The question is which share of W replaced by Mo brings the band gap of W2SeS3 (single layer) to 1.550 eV, within 0.003 eV. Runs with WC in FLEUR MaX-R8.1 are used to find it. Before these calculations, all structures were relaxed with r2SCAN. Each calculation must use one of the settings 0, 25, 50, 75 and 100 %. Settings outside this list are not available.

The first run, at 25 %, gives 1.642 eV. Since the value is too high and one run gives no direction, the next run is at 75 %. It yields 1.552 eV. The result meets the target of 1.550 eV within the tolerance. No further run is needed, and the search ends after two runs.